We search 10 crystals of three elements for a formation energy of -1.71 eV/atom, within 0.08 eV/atom. Each candidate is calculated in turn with RPBE in SIESTA 5.4.2. The mean atomic mass of each candidate is already known. The table lists it.

```
candidate         mean atomic mass (u)
Ru2BSb (P2_1)                     83.7
ZrNbN2 (P4/mmm)                   53.0
TaAl2Rh (P4/mmm)                  84.5
RbKBa6 (P-6m2)                   118.6
Sc3AlO6 (R3)                      25.8
GaInO3 (R32)                      46.5
TiTaAl6 (Cmmm)                    48.8
Cu9Ag3Sn4 (Pm)                    85.6
HfTiC2 (P4/mmm)                   62.6
ZrTaC (R3m)                       94.7
```

Among crystals of three elements, earlier results link a higher mean atomic mass to a higher formation energy in most cases. This guides the search.

The first candidate is ZrNbN2. Its formation energy comes out at -1.38 eV/atom.

This lies above the target. We therefore try GaInO3, whose mean atomic mass is lower, at 46.5 u. Its result is -1.58 eV/atom.

This is too high. So a crystal with a lower mean atomic mass is next: Sc3AlO6, with a mean atomic mass of 25.8 u. It gives -3.23 eV/atom.

The target was -1.71 eV/atom. By the data and the search rule, the wanted mean atomic mass lies between 25.8 u and 46.5 u. None of the remaining candidates lies in this range. The closest was GaInO3, at -1.58 eV/atom. So the search found no crystal.